# Searching crystals that contain rubidium for a given minimum direct gap

Which of these 13 crystals that contain rubidium has a minimum direct gap of 2.73 eV, within 0.20 eV? We calculate the minimum direct gap one candidate at a time with WC in GPAW. We used structures already relaxed with PBE and did not relax them again.

The mean atomic mass of each candidate is already known and listed here.

| candidate | structure | mean atomic mass (u) |
|---|---|---|
| RbNaGeF6 | P3m1 | 32.79 |
| RbHg2BO3F2 | R32 | 64.83 |
| RbFeTe2 | C2/c | 99.13 |
| RbAgGeF6 | P3m1 | 42.22 |
| CsRbH2 | R-3m | 55.10 |
| RbLiNb2O6 | R3 | 37.42 |
| Rb3NaLi4S4 | P-43m | 36.28 |
| CsRbGeF6 | P3m1 | 45.00 |
| RbBe2BO3F2 | R32 | 22.26 |
| RbLiNb2O6 | R32 | 37.42 |
| RbKGeF6 | P3m1 | 34.58 |
| RbLiTa2O6 | Amm2 | 55.03 |
| Rb3NbO8 | I-42m | 39.78 |

For crystals that contain rubidium, earlier results point to a pattern: when the mean atomic mass is higher, the minimum direct gap is mostly smaller. We choose candidates with that in mind.

Starting with RbKGeF6, we get 5.82 eV. Too high, which points to a higher mean atomic mass. RbHg2BO3F2, at 64.83 u, gives 1.81 eV. Drawing a line through the last two points, the target sits near a mean atomic mass of 57.89 u. CsRbH2 comes closest with 55.10 u and gives 2.43 eV. The linear estimate from the last two results is a mean atomic mass of about 50.39 u. Of those left, RbLiTa2O6 is nearest at 55.03 u: 2.82 eV. That matches the target 2.73 eV within the tolerance, so this is the crystal we wanted.